**Locating a wanted minimum direct gap among crystals that contain mercury**

The minimum direct gap of 8 crystals that contain mercury is calculated one by one with PBEsol0 in VASP 6.6.1 until one comes within 0.03 eV of 1.48 eV. Before these calculations, the structures were relaxed with PBE.

For every candidate, the mean atomic mass is known in advance. The values are as follows.

```
candidate,mean atomic mass (u)
MgHgSe2 (P3m1),95.71
HgS (wurtzite),116.33
Cd2HgS3 (P3m1),86.93
ZnCdHg2S4 (Cm),88.40
Cd4HgS5 (I-4m2),81.05
ZnHgPt2F12 (P-1),55.26
CdHgSeS (P3m1),106.01
ZnHgSeS (R3m),94.25
```

Since earlier results for crystals that contain mercury show that those with a higher mean atomic mass mostly have a smaller minimum direct gap, the mean atomic mass of each candidate offered a guide to where its minimum direct gap would lie.

The first result is that of Cd4HgS5: 2.04 eV. The result lies above the target. The next candidate therefore has a higher mean atomic mass: ZnCdHg2S4, at 88.40 u, which gives 1.87 eV. A straight line through the last two results puts the target at a mean atomic mass of about 105.26 u. Of the candidates left, CdHgSeS comes nearest (106.01 u), and it gives 1.17 eV. According to a straight line through the last two results, a mean atomic mass of about 98.21 u should meet the target. The closest of the remaining crystals is MgHgSe2, with 95.71 u, which gives 1.59 eV. The search stops without a match. Based on the values obtained so far, a suitable crystal would need a mean atomic mass from 95.71 u to 106.01 u, and no remaining candidate has one in that range. Of the crystals computed, MgHgSe2 came nearest, with 1.59 eV.